We searched for the share of Ni replaced by Co that gave Al7Ni5Pt2 (P2/m) a Young's modulus of 84.7 GPa, within 3.0 GPa. The calculations used SevenNet-l3i5 in SevenNet 0.13.0. The answer had to come from runs at 0, 60, 80 and 100 %. Those were the only settings allowed.

First we tried 60 %. That gave 111.4 GPa. This was too high. With one run only, the direction was unknown. A run at 0 % gave 85.2 GPa. With 85.2 GPa at 0 %, the target was met. In total we made two runs.